Strain normal to the plane of AlIn2AsN2 (Pm) as a function of biaxial strain in the (010) plane

We search for the biaxial strain in the (010) plane that brings the strain normal to the plane of AlIn2AsN2 (Pm) to -1.67 % within 0.20 %, using MACE-MPA-0 in MACE. We can run calculations only at -1.6, -0.8, +0.8 and +1.6 %.

The first run, at -1.6 %, gives 1.82 %.

The current result is too high, and a crystal that is stretched in a plane usually gets thinner across it. The search therefore tries +0.8 % next and obtains -0.84 %.

The linear estimate from the last two runs puts the target near +1.55 %. We run the closest setting, +1.6 %, and get -1.66 %.

That result meets the tolerance, and the search ends after three runs.

All runs described so far appear in the table below in the order they were made.

```
strain (%)  normal strain (%)
-1.6                     1.82
0.8                     -0.84
1.6                     -1.66
```